Target volume per atom for CuScO2 (R-3m): search over strain along [0001] under uniaxial stress

For CuScO2 (R-3m), the strain along [0001] under uniaxial stress is varied until the volume per atom comes to 12.693 Å³ within 0.006 Å³. Runs use VASP with PBEsol. Runs are possible only at -1.2, 0, +1.2 and +2.4 %.

The first run, at 0 %, gives 12.607 Å³. It is known that stretching a crystal usually gives it more volume. As the value so far is too low, +1.2 % is chosen next and yields 12.647 Å³.

The last two runs give a linear estimate of about +2.6 %, so the next run is at +2.4 %, the nearest available setting. It gives 12.691 Å³. The result lies within the tolerance of the target, and the search stops after three runs.

The following table gives every run in order of execution.

| strain (%) | volume per atom (Å³) |
|---|---|
| 0 | 12.607 |
| 1.2 | 12.647 |
| 2.4 | 12.691 |